Our goal is to find, among 12 antimony-doped crystals, a crystal with a substitution energy of 1.573 eV, to within 0.100 eV. The substitution energy is calculated with MACE-MPA-0 in MACE, one candidate at a time.

Earlier calculations give us the distance to the site's neighbours of every candidate, as listed here:

\begin{tabular}{lrrr}
\hline
candidate & crystal structure & defect & mean distance to neighbours (Å) \\
\hline
Si11Ge & P3m1 & Sb-doped, cell of 48 atoms & 2.573 \\
CuPtAsS2 & Cmc2\_1 & Sb-doped, cell of 30 atoms & 2.703 \\
TaSn3Se8 & – & Sb-doped, sheet, cell of 24 atoms & 2.831 \\
Au5Sn & R32 & Sb-doped, cell of 24 atoms & 3.017 \\
Si5Ge6Sn & C2 & Sb-doped, cell of 48 atoms & 2.638 \\
ZrSeF2 & P4/mmm & Sb-doped, cell of 32 atoms & 2.263 \\
Zn4CdTe4Se & Imm2 & Sb-doped, cell of 50 atoms & 2.950 \\
CdAs2 & I4\_122 & Sb-doped, cell of 24 atoms & 2.790 \\
CoNi2Si6 & Immm & Sb-doped, cell of 36 atoms & 2.462 \\
SnO2 & Pbcn & Sb-doped, cell of 24 atoms & 2.041 \\
SiC & P3m1 & Sb-doped, cell of 40 atoms & 2.076 \\
Ag & P6\_3/mmc & Sb-doped, cell of 36 atoms & 2.995 \\
\hline
\end{tabular}

Earlier results give a useful rule for antimony-doped crystals: where the distance to the site's neighbours is larger, the substitution energy is mostly lower. We let this guide the choice.

We start with Sb-doped TaSn3Se8, and its substitution energy comes out as 0.395 eV. As the result falls short of the target, Sb-doped Si11Ge, with a smaller distance to the site's neighbours of 2.573 Å, is calculated next and gives 0.588 eV. With the value below the target, Sb-doped ZrSeF2 is tried next for its smaller distance to the site's neighbours of 2.263 Å. The result is 5.276 eV. A straight line through the two latest results crosses the target at a distance to the site's neighbours of about 2.508 Å. So we pick Sb-doped CoNi2Si6, with 2.462 Å, and get 1.541 eV. This is the one, so we stop the search here.